The aim is to find which of 11 crystals that contain copper has a maximum zone-centre phonon frequency without LO shift of 190 cm⁻¹, within 7 cm⁻¹. The maximum zone-centre phonon frequency without LO shift is calculated for one candidate at a time, with PET-MAD-S 1.6 in UPET. The candidates and their known mean atomic masses are listed below.

\begin{tabular}{lr}
\hline
candidate & mean atomic mass (u) \\
\hline
ZnCuSn (Fmmm) & 82.5 \\
Al4CuPt (Cmmm) & 61.1 \\
Mg3Cu5 (C222) & 48.8 \\
TiCu4Ag (F-43m) & 68.3 \\
Cu2S (Pn-3m) & 53.1 \\
Li2CuSb (Heusler) & 49.8 \\
CuHgPt2 (Heusler) & 163.6 \\
MgCu2SnTe4 (I-4) & 97.6 \\
CuAgHgGeS4 (I-4) & 71.6 \\
Cu2AgAu (I4/mmm) & 108.0 \\
CuPb4Se4S4 (R3m) & 102.8 \\
\hline
\end{tabular}

Earlier results for crystals that contain copper show that those with a higher mean atomic mass mostly have a lower maximum zone-centre phonon frequency without LO shift. This guides the choice of candidates.

Beginning with CuPb4Se4S4, the calculated maximum zone-centre phonon frequency without LO shift is 290 cm⁻¹. Since the result lies above the target, a crystal with a higher mean atomic mass is taken next: CuHgPt2, at 163.6 u, which gives 155 cm⁻¹. A result that is too low calls for a lower mean atomic mass. The candidate Cu2AgAu has 108.0 u. It yields 194 cm⁻¹. With this result, the target of 190 cm⁻¹ is met within the tolerance. The crystal sought has thus been found.